The question for this entry: at which strain along [11-20] under uniaxial stress does the density of Al2Ga2BP5 (R3m) reach 3.288 g/cm³, within 0.004 g/cm³? We answer it with PET-OMat-S+D3(BJ) calculations in UPET 0.3.1. Calculations can be done at -4.5, -3, -1.5 and 0 %, and at no other setting.

The first run, at -4.5 %, gives 3.315 g/cm³. The current result is too high. It helps to recall that stretching a crystal usually lowers its density. Following that, we moved to -1.5 %, with a result of 3.260 g/cm³. Drawing a straight line through the last two points puts the target near -3.0 %. So we go to -3 %, which gives 3.287 g/cm³. That is close enough to 3.288 g/cm³ to count, so the search ends after three runs.